Which of 11 crystals that contain bismuth has a minimum optical phonon frequency of 60.41 cm⁻¹, within 1.00 cm⁻¹? The minimum optical phonon frequency is calculated with r2SCAN+D3(BJ) in VASP 6.6.1, one candidate at a time. The volume per atom of each candidate is known from earlier calculations and is listed below.

| candidate | structure | volume per atom (Å³) |
|---|---|---|
| BiTeBr | Pnma | 33.663 |
| Bi2O3 | Fd-3m | 17.486 |
| BiSBr | Pnma | 27.462 |
| BiSb7 | R3m | 31.414 |
| Bi2S3 | R-3m | 26.083 |
| BiSbTe3 | P2/m | 33.925 |
| BiSbTe2Se | P2/m | 31.926 |
| Bi2Te2Se | R-3m | 32.937 |
| BiBrO | P4/nmm | 20.942 |
| BiSbS3 | R3m | 25.127 |
| BiTeCl | P6_3mc | 33.058 |

For crystals that contain bismuth, earlier results suggest that a larger volume per atom usually comes with a lower minimum optical phonon frequency, so the choice follows that trend.

1. We start with BiSbTe3, which gives 35.74 cm⁻¹.
2. The value is too low. Moving to a smaller volume per atom, we calculate BiBrO, whose volume per atom is 20.942 Å³, and obtain 60.78 cm⁻¹.

With a result this close to 60.41 cm⁻¹, this crystal is the one looked for, and the search is complete.